**Finding the pressure that gives GaP (zinc blende) a set width of the top valence band**

We calculate the width of the top valence band of GaP (zinc blende) with PBE in the unnamed plane-wave code at several values of the pressure until it equals 4.05 eV within 0.07 eV. Only the settings -2, -1, 0, 0.9, 2.1, 15, 22.5 and 30 GPa are available for runs.

At −1 GPa: 3.21 eV. Too low, but which way to go is not yet known. At 0 GPa: 3.28 eV. Drawing a straight line through the last two results gives roughly 11.00 GPa. The closest setting, 15 GPa, yields 4.00 eV. The target of 4.05 eV is met within the tolerance, and the search stops here.

Here are the runs in the order they were carried out.

```
pressure (GPa)	top valence band width (eV)
-1	3.21
0	3.28
15	4.00
```